**Adjusting the pressure to reach a set lattice parameter a in Al2HgTe4 (I-4)**

We sought the pressure at which the lattice parameter a of Al2HgTe4 (I-4) reaches 6.0586 Å to within 0.0100 Å, using PBEsol calculations in VASP 6.6.1. Runs are available at 0, 1, 2 and 4 GPa and at no other settings.

The search started at 0 GPa, where the value obtained was 6.1291 Å. It is known that pressure usually shortens the lattice parameters. With the current value too high, the search moved to 1 GPa, where the result was 6.0602 Å. The result is within the tolerance, and no further runs were needed. In total the search took two runs.